Calculations with PBE in CP2K determine the pressure that brings the volume per atom of Si4GeSnO12 (C2) to 12.64 Å³ within 0.10 Å³. Of all settings, only 0, 2, 4 and 8 GPa can be used for runs.

The first run, at 2 GPa, gives 13.18 Å³.

The value so far is too high. Since pressure lowers the volume per atom, the next setting is 4 GPa, which gives 12.65 Å³.

That matches 12.64 Å³ within tolerance, and the search stops here, after two runs.